**A hunt through crystals that contain iodine for a given effective hole mass**

Which of 11 crystals that contain iodine has an effective hole mass of 0.531 mₑ, within 0.040 mₑ? We calculate the effective hole mass of one candidate at a time with LDA in GPAW. The atomic positions and cell shapes are relaxed beforehand with PBE+D3(BJ).

Earlier calculations already give the band gap of each candidate, listed below.

| candidate | band gap (eV) |
|---|---|
| ZrTiI8 (C2) | 1.0 |
| SbAsS2I2 (P2_1/m) | 0.8 |
| As2SeSI2 (Pmn2_1) | 1.0 |
| Zn2PI (R3m) | 0.7 |
| CdPb2I6 (P3m1) | 1.8 |
| LiAuI4 (P2_1/c) | 0.4 |
| LuScI2O2 (P4mm) | 2.0 |
| AsSI (Pnma) | 1.2 |
| YBiI6 (R3) | 2.7 |
| Be4I5Br3 (P1) | 4.1 |
| ZnPb2I6 (P3m1) | 1.3 |

In earlier results for crystals that contain iodine, candidates whose band gap is larger mostly have an effective hole mass that is larger. This guides which one the search tries.

Be4I5Br3 goes first, with an effective hole mass of 2.641 mₑ. Since the value lies above the target, we choose Zn2PI for its smaller band gap, 0.7 eV. Its result is 0.208 mₑ. The last two results, joined by a straight line, suggest a band gap of about 1.2 eV. Among those left, AsSI (1.2 eV) fits best. Its result is 0.525 mₑ. That matches the target of 0.531 mₑ, and the search ends after three runs.